The following runs, performed with PBEsol in VASP 6.6.1, seek the biaxial strain in the (001) plane that brings the volume per atom of YAl3In2N6 (Cm) to 13.224 Å³, with a tolerance of 0.010 Å³. Calculations are available only at the following settings: -1, -0.5, 0, +0.5 and +1 %.

Starting at 0 %, the value obtained is 13.088 Å³. So far the result is too low. It is known that stretching a crystal usually gives it more volume. The search therefore moves to +0.5 %, which yields 13.157 Å³. A linear estimate based on the last two results places the target near +0.99 %. The closest setting that can be used is +1 %, and it yields 13.225 Å³. The deviation from the target is within the tolerance, and the search stops here.